Among 10 crystals of three elements, we want one with an effective electron mass of 0.53 mₑ, give or take 0.02 mₑ. The calculations use PBE in VASP 6.6.1 and treat one candidate per run. The relaxation of the structures was carried out with PBEsol, before the calculations reported here.

For each candidate, the band gap is already available from earlier calculations. The values are as follows.

| candidate | structure | band gap (eV) |
|---|---|---|
| GeSiC2 | P3m1 | 2.315 |
| HfGeO4 | I-4m2 | 2.965 |
| ScInN2 | R-3m | 1.891 |
| ScInO3 | R32 | 2.956 |
| Si5SnC6 | Cm | 0.892 |
| K2Si2O5 | I4_1/a | 4.544 |
| AlInAs2 | P-4m2 | 0.728 |
| Al3InO6 | R3 | 3.777 |
| Na2BeO2 | I4/mmm | 2.468 |
| Zn3HgTe4 | P6_3mc | 0.747 |

The search is guided by a trend seen in earlier results for crystals of three elements. Those with a larger band gap mostly also have a larger effective electron mass.

1. First up is Al3InO6, with a result of 0.36 mₑ.
2. That is too low, so the next candidate has a larger band gap: K2Si2O5, with 4.544 eV. It gives 0.52 mₑ.

This crystal therefore meets the target of 0.53 mₑ, and the search is complete after two runs.